# Finding the right biaxial strain in the (100) plane for the volume per atom of AlBN2 (P-4m2)

For AlBN2 (P-4m2), we want a volume per atom of 8.20 Å³ (within 0.03 Å³) and ask which biaxial strain in the (100) plane gives it. Calculations with PBEsol+D3 in SIESTA were used to find out. The runs were limited to -2, -1, 0, +1 and +2 %, so no other settings were available to us.

We started at 0 % and got 8.05 Å³.

Our current value is too low. From physics we expect that stretching a crystal usually gives it more volume. Following that, we chose +1 %, and it gave 8.19 Å³. We stopped here, since this result is within the tolerance. In total the search took two runs.